The aim of this series of runs is to find the biaxial strain in the (001) plane at which the density of GeSnO2 (P4/nmm) reaches 5.45 g/cm³, within 0.02 g/cm³. Each run is a rev-vdW-DF2 calculation in VASP. The settings available for runs are 0, +1.5, +3 and +4.5 %, and each run uses exactly one of them.

The search begins at +3 %, where the result is 5.55 g/cm³. The result up to here was too high. Given that stretching a crystal usually lowers its density, the appropriate next setting was +4.5 %, and it gave 5.45 g/cm³. This meets the target of 5.45 g/cm³ within the tolerance, and the search stopped after two runs in total.